## Screening films that contain selenium for a target ionisation energy

Among 13 films that contain selenium, which one has an ionisation energy equal to 4.978 eV, to within 0.060 eV? We answer this by calculating the ionisation energy of candidates in turn, using HSE06 in the unnamed code.

We begin with the mean nearest-neighbour distance of each candidate, known from previous calculations and set out below.

| candidate | crystal structure | film | mean nearest-neighbour distance (Å) |
|---|---|---|---|
| Sr5TeSe4(100) | I4/m | 9.9 Å | 3.0333 |
| Mg6Se5S(010) | C2/m | 11.5 Å | 2.5858 |
| InCdAgSe3(010) | Cm | 6.4 Å | 2.5671 |
| In2CuAgTe2Se2(100) | C2 | 15.2 Å | 2.5626 |
| Pb7Se2S5(110) | C2/m | 8.2 Å | 2.7336 |
| Zn4BeTe2Se3(100) | Imm2 | 6.1 Å | 2.4144 |
| ScInSe2(11-20) | R3m | 9.6 Å | 2.6731 |
| HfCu2Se3(110) | C2/m | 11.2 Å | 2.4129 |
| CdSn4Se5(110) | I4/m | 13.2 Å | 2.7230 |
| SrAlGaSe4(101) | P4/nbm | 12.0 Å | 2.4651 |
| Zn4CdTeSe4(11-20) | R3m | 4.1 Å | 2.4286 |
| Cd2SeS(110) | I-42d | 6.3 Å | 2.5152 |
| Mg2ZnCdSe4(100) | I-42m | 8.9 Å | 2.4426 |

Previous results for films that contain selenium suggest that a larger mean nearest-neighbour distance generally accompanies a lower ionisation energy. The choice of candidate is guided by this.

For the first candidate, In2CuAgTe2Se2(100), we obtain an ionisation energy of 5.476 eV.

To bring the value down, we move to ScInSe2(11-20), whose mean nearest-neighbour distance of 2.6731 Å is larger. Its result is 4.985 eV.

The answer is ScInSe2(11-20), which gives 4.985 eV. This took two runs.